## Reaching a target band gap for NbReS4 (single layer) by adjusting the biaxial strain in its plane

In this example we search for a value of the biaxial strain in its plane. At that value, the band gap of NbReS4 (single layer) should be 1.140 eV, give or take 0.020 eV. We use r2SCAN in GPAW for every run. Before these calculations, the structures were relaxed. The method used for that step was PBE. Keep in mind that only a few settings are available. They are 0, +0.8, +1.6 and +2.4 %.

Let us start with 0 %. The result is 1.290 eV. The first run sat at one end of the range of settings, and its result came out too high. That leaves settings on one side only. The next run, at +0.8 %, gives 1.130 eV. This result is within the tolerance. No more runs are needed.